In this example we search among 13 crystals of space group I-42m. The goal is a formation energy of −3.1577 eV/atom, within 0.1000 eV/atom. We run SevenNet-l3i5 calculations in SevenNet, one candidate after another.

Earlier calculations give the mean nearest-neighbour distance of each candidate. The table below lists these values.

| candidate | mean nearest-neighbour distance (Å) |
|---|---|
| ZrHf2SnO8 | 2.0434 |
| NaMn2InTe4 | 2.8044 |
| LuScAl2O6 | 1.9402 |
| Fe2CoNi5Pt8 | 2.5771 |
| BaSrPb2S6 | 2.6326 |
| LaAl2SbO6 | 2.0262 |
| TiFeCu2Se4 | 2.4384 |
| Ba6SiGeO10 | 2.1653 |
| NaMn2InS4 | 2.4803 |
| Fe2Co5NiPt8 | 2.5624 |
| KScNb2O6 | 2.1340 |
| K2NaSbS4 | 2.6613 |
| NaLaSn2O6 | 2.1664 |

Earlier work on crystals of space group I-42m gives us a hint. If the mean nearest-neighbour distance is larger, the formation energy is mostly higher as well. We follow this hint when choosing.

1. The first candidate is LaAl2SbO6. Its formation energy comes out as −2.6124 eV/atom.
2. The result is above what we want. We turn to LuScAl2O6, which has a smaller mean nearest-neighbour distance of 1.9402 Å. Its calculation gives −3.1743 eV/atom.

This is the crystal we were looking for. The search stops here.